## Which of the crystals that contain lead has the wanted volume per atom?

This example searches among 11 crystals that contain lead. The goal is a volume per atom of 26.62 Å³, within 0.70 Å³. Each run calculates one candidate with PBEsol in VASP 6.6.1.

The mean atomic mass is known in advance for each crystal. Here are the values.

```
candidate,structure,mean atomic mass (u)
Li4PbO4,Cmcm,33.2
Ag2SnPbS4,C2/m,83.7
CaTa2Pb2,P4/nmm,163.3
SrPbS2,P4/mmm,89.7
TaPbSe2,P-6m2,136.5
Cu2HgPbTe4,I-42m,130.7
Zn5PbTe5Se,P3m1,104.3
HgPb3Te4,R3m,166.6
ZrTaPb2O6,Fm-3m,78.3
SrHf2PbO6,Fm-3m,74.8
Al3Pb,Cu3Au type,72.0
```

For crystals that contain lead, earlier results link the two properties: a higher mean atomic mass mostly comes with a larger volume per atom. This tells us which candidate to try.

The search begins with Cu2HgPbTe4, which gives 30.32 Å³. Too high. We move to a lower mean atomic mass and choose Zn5PbTe5Se (104.3 u). This gives 29.25 Å³. A straight line through the last two results puts the target at a mean atomic mass of about 39.4 u. Of the crystals left, Li4PbO4 comes nearest, with 33.2 u. It gives 10.91 Å³. The last two results define a straight line. On it, the target falls at a mean atomic mass of about 94.1 u. SrPbS2 comes closest, with 89.7 u, and gives 26.15 Å³. So this is the crystal we wanted. The search took four runs.